At what strain along [010] under uniaxial stress would the volume per atom of Si5GeN8 (Pm) reach 10.89 Å³, within 0.02 Å³? Calculations with PET-OMAD-S in UPET were used to find out. Only a fixed set of settings was available for the simulations: -3, -1.5, 0, +1.5 and +3 %.

The first run, at 0 %, gave 10.78 Å³. The value so far was too low. Since stretching a crystal usually gives it more volume, the next run used +3 %, which gave 10.97 Å³.

The last two runs, joined by a straight line, pointed to roughly +1.7 %. At +1.5 %, the closest setting on offer, the result was 10.88 Å³. This settled it: +1.5 % gave 10.88 Å³, meeting the target of 10.89 Å³ after three runs.